Our question concerns Al5InN6 (P3m1): which pressure yields a minimum direct gap of 1.531 eV within 0.004 eV? We proceed by running PBEsol calculations in VASP 6.6.1. Since calculations could be done at 0, 5, 10, 15 and 20 GPa only, the question must be answered among these values.

Starting at 20 GPa, we find 1.544 eV. The first run used a setting at the end of the available range, and its result was too high. Only settings on one side therefore remain, and the next to try is 10 GPa, which gives 1.500 eV.

Fitting a straight line to the last two runs puts the target at about 17.0 GPa. We take 15 GPa, as close as we can get, and find 1.524 eV. Here the search finds no suitable setting. 1.531 eV falls between the results of 15 GPa and 20 GPa, two neighbouring settings, and both lie outside the tolerance. The closest result is that of 15 GPa, namely 1.524 eV, and a linear interpolation suggests 16.7 GPa.